The task is to find, among 11 crystals that contain manganese, one whose volume per atom is 11.422 Å³ to within 0.020 Å³. Each candidate is calculated in turn with MEAM in LAMMPS. To guide the search we use the mean atomic mass, already known for each candidate and listed below.

| candidate | mean atomic mass (u) |
|---|---|
| Mn2Fe4CoNi (Pmmm) | 56.4 |
| MnCo2Ni5 (Cmmm) | 58.3 |
| Mn2Fe3Ni7 (Fmmm) | 57.4 |
| Mn2FeCo3Ni6 (Pmm2) | 57.9 |
| MnFe2Ni5 (Cmmm) | 57.5 |
| MnCoNi6 (C2/m) | 58.3 |
| MnFeNi6 (P4/mmm) | 57.9 |
| Mn4FeCo3 (P4/mmm) | 56.5 |
| MnFeCo6 (P4/mmm) | 58.0 |
| MnFe4Co3 (Cmm2) | 56.9 |
| Mn2FeCo (P4mm) | 56.2 |

We can use what is known about crystals that contain manganese. In earlier results, those with a higher mean atomic mass mostly had a smaller volume per atom, and we choose the next candidate accordingly. The first candidate is MnFeNi6, and its volume per atom comes out as 11.265 Å³. We fell short, so next comes Mn2Fe3Ni7, whose mean atomic mass of 57.4 u is lower. Its result is 11.470 Å³. The linear estimate gives a mean atomic mass of about 57.5 u. The nearest candidate left is MnFe2Ni5, whose mean atomic mass is 57.5 u, and its result is 11.413 Å³. That is within the tolerance, so this crystal is the one we wanted.